## Tuning the in-plane stress of CoNi4Si10 (I4/m) through the biaxial strain in the (001) plane

We determine, through calculations with MACE-MPA-0 in MACE, the biaxial strain in the (001) plane at which the in-plane stress of CoNi4Si10 (I4/m) equals 2.01 GPa within 0.40 GPa. Runs were possible at -2, -1, +1 and +2 % and at no other settings, which limits the question to these points.

A first calculation at -1 % gives -1.90 GPa.
The value so far was too low. Because more stretching needs more tensile stress, the next run used +2 %, which gave 3.54 GPa.
A linear estimate from the last two runs points to about +1.2 %, so we run at +1 %, the closest available setting, and obtain 1.80 GPa.
This meets the target of 2.01 GPa within the tolerance, and the search stops.